Which of 9 crystals that contain germanium has a maximum zone-centre phonon frequency without LO shift of 289.8 cm⁻¹, within 30.0 cm⁻¹? You calculate the maximum zone-centre phonon frequency without LO shift for one candidate at a time with PET-OMat-S in UPET 0.3.1. We start from known values. The next table gives the mean nearest-neighbour distance of each candidate from earlier work.

```
candidate,structure,mean nearest-neighbour distance (Å)
MnAl2ReGe2,P-4m2,2.5520
Ge7C5,R3,1.8638
MgZnGa2Ge2,P3m1,2.7265
Zn2GeSbP,P4mm,2.6832
Mn6GaGe,P4/mmm,2.5758
SiGeSn2N4,Pmc2_1,1.9157
Ir3Mo3SiGe2,P-6,2.4523
ZrCo6Ge5Sn,P-6m2,2.4752
Ru4Si3Ge,R3,2.3994
```

Earlier results for crystals that contain germanium show that a larger mean nearest-neighbour distance mostly goes with a lower maximum zone-centre phonon frequency without LO shift. We use this to choose the next candidate.

You start with SiGeSn2N4, which gives 887.9 cm⁻¹.

Too high, so you choose Zn2GeSbP, whose mean nearest-neighbour distance is larger at 2.6832 Å. The calculation gives 206.6 cm⁻¹.

A straight line through the last two results puts the target at a mean nearest-neighbour distance of about 2.5895 Å. Of the candidates left, Mn6GaGe comes nearest with 2.5758 Å, and it gives 292.0 cm⁻¹.

The value is close enough to 289.8 cm⁻¹, so this crystal is the answer.